**Matching a desired volume per atom among crystals of four elements**

One of 10 crystals of four elements is wanted with a volume per atom of 20.9 Å³, within 0.6 Å³. Candidates are calculated one at a time with optB88-vdW, using CP2K 2026.2. The mean atomic mass of all candidates is already available and is shown below.

| candidate | structure | mean atomic mass (u) |
|---|---|---|
| ZrHfBr4Cl4 | P2 | 73.1 |
| ZrHfTi2S8 | P2/m | 51.8 |
| TlCd2AgSe4 | I-42m | 106.6 |
| Al5AgWMo | P4/mmm | 65.3 |
| AlGaIn2As4 | Pm | 78.3 |
| AlIn2Sb2P | Cm | 88.5 |
| TiSnSeS3 | P3m1 | 57.0 |
| InCuBrCl | Amm2 | 73.4 |
| AlBPN | Cm | 20.7 |
| WSnTeSe3 | C2/m | 111.2 |

In earlier calculations on crystals of four elements, a higher mean atomic mass has mostly been accompanied by a larger volume per atom, which gives the search a sensible direction. For AlGaIn2As4, the first crystal tried, the result is 26.8 Å³. Being too high, the result points towards a lower mean atomic mass, so ZrHfTi2S8 is tried next. Its mean atomic mass is 51.8 u, and it yields 21.0 Å³. The result sits close enough to the target to settle the matter, and the search ends with this crystal after two runs.